How the transverse strain of BaP2H4O4 (Ccce) depends on strain along [001] under uniaxial stress: status of the search

This part concerns BaP2H4O4 (Ccce). Using rev-vdW-DF2 calculations in VASP, I search for the strain along [001] under uniaxial stress at which its transverse strain is 0.23 %, give or take 0.03 %. I can only run calculations at the following settings: -1, -0.5, +0.5 and +1 %.

My first calculation was at +1 %. The result is -0.26 %. The value so far was too low. Since a crystal that is stretched in one direction usually shrinks across it, I moved to +0.5 %, on the side this points to, and obtained -0.14 %. The linear estimate from the last two runs is about -1.04 %. At -1 %, the nearest setting I can use, the result is 0.29 %. With the target bracketed by -1 % and +0.5 %, I chose -0.5 % between them. The result is 0.14 %. I end this search without a setting that fits. The results for the neighbouring settings -1 % and -0.5 % lie on either side of 0.23 %, yet both fall outside the tolerance. I report -1 % as the closest, with 0.29 %, and note that a straight line between the two results would reach the target at about -0.80 %.